Which of 12 crystals that contain antimony comes to a bulk modulus of 62 GPa, within 5 GPa, is found by calculating the candidates one after another with PBEsol in Quantum ESPRESSO.

Here is the mean nearest-neighbour distance for each candidate, as found in earlier calculations.

| candidate | mean nearest-neighbour distance (Å) |
|---|---|
| Al3Sb2As (P3m1) | 2.5678 |
| LiSbSe2 (R-3m) | 2.7966 |
| Al2SbAs (P3m1) | 2.5181 |
| GaBSbP (P3m1) | 2.1458 |
| SrZnSbF (P4/nmm) | 2.6012 |
| Sr2SbF (P4/mmm) | 2.7596 |
| Nb2FeRuSb2 (P-4m2) | 2.5817 |
| AlSb (zinc blende) | 2.6654 |
| ZrIrSb (half-Heusler) | 2.7236 |
| Al4SbP3 (P-43m) | 2.4215 |
| SrMg2Sb2 (P-3m1) | 2.9557 |
| B2SbAs (P-4m2) | 2.1398 |

Earlier results for crystals that contain antimony show that those with a larger mean nearest-neighbour distance mostly have a lower bulk modulus. This trend guides the choice among the candidates.

First in line is Sr2SbF, with a result of 41 GPa.

This is too low, so the next candidate should have a smaller mean nearest-neighbour distance: AlSb, with 2.6654 Å. It gives 54 GPa.

Joining the last two results with a straight line points to a mean nearest-neighbour distance near 2.6074 Å. The closest remaining candidate is SrZnSbF, at 2.6012 Å, which yields 52 GPa.

Contrary to what the mean nearest-neighbour distance suggested, SrZnSbF takes the result further from the target. The rule of thumb has its limits, and we carry on. To bring the value up toward the target, we take Al3Sb2As, with a smaller mean nearest-neighbour distance of 2.5678 Å. Its result is 58 GPa.

This result is within the tolerance, and so this crystal is the answer to the search.